**Finding the biaxial strain in the (0001) plane at which MnPdBiSb (P3m1) reaches a target density**

To find the biaxial strain in the (0001) plane that gives MnPdBiSb (P3m1) a density of 9.81 g/cm³ (within 0.01 g/cm³), I ran a series of PBEsol calculations in VASP 6.6.1. The set of settings is fixed at -1.5, -0.75, 0, +0.75 and +1.5 %, and runs outside that set are not possible.

Starting at 0 %, the calculation gives 9.75 g/cm³. Here it helps to recall that stretching a crystal usually lowers its density. The value is currently too low, so the next run uses -0.75 % and gives 9.81 g/cm³. This result is close enough to 9.81 g/cm³, and the search ends after two runs.